At what biaxial strain in the (010) plane does NiRuGe2 (P2_1) have a density of 9.124 g/cm³, to within 0.007 g/cm³? I find out with calculations in the unnamed code, using PBE. Only the settings 0, +0.5, +1 and +1.5 % are open to calculation.

At 0 % the result is 9.168 g/cm³. So far the result is too high. It is known that stretching a crystal usually lowers its density. This points me to +1 %, and that run gives 9.083 g/cm³. On a straight line through the last two runs the target lies at about +0.52 %, so I go to +0.5 %, the nearest setting on offer. It gives 9.127 g/cm³. With this value inside the tolerance, the search is complete after three runs.